## Locating the wanted band gap among crystals of space group P2

Which of 10 crystals of space group P2 has a band gap of 4.918 eV, within 0.200 eV? Candidates are calculated one at a time with r2SCAN in the unnamed plane-wave code. The following mean nearest-neighbour distances come from earlier calculations on the candidates.

| candidate | mean nearest-neighbour distance (Å) |
|---|---|
| ZrTiWSi6 | 2.5521 |
| TiSiO4 | 1.6830 |
| TaNbGa2O8 | 1.9214 |
| Si4GeSn3 | 2.4885 |
| In3Cu5O4 | 1.9540 |
| Zr2Si3GeO12 | 1.6776 |
| Zn6TeSe3S2 | 2.4433 |
| SiGeO4 | 1.6515 |
| ZrTaVSi6 | 2.5401 |
| ZrTaWMoSi8 | 2.5231 |

Earlier results for crystals of space group P2 indicate that those with a larger mean nearest-neighbour distance mostly have a smaller band gap, and the search uses this.

The search starts with TiSiO4, whose band gap comes out as 4.017 eV.

The result lies below the target, so the search moves to a smaller mean nearest-neighbour distance. SiGeO4, at 1.6515 Å, gives 5.109 eV.

The crystal therefore meets the target 4.918 eV, which completes the search.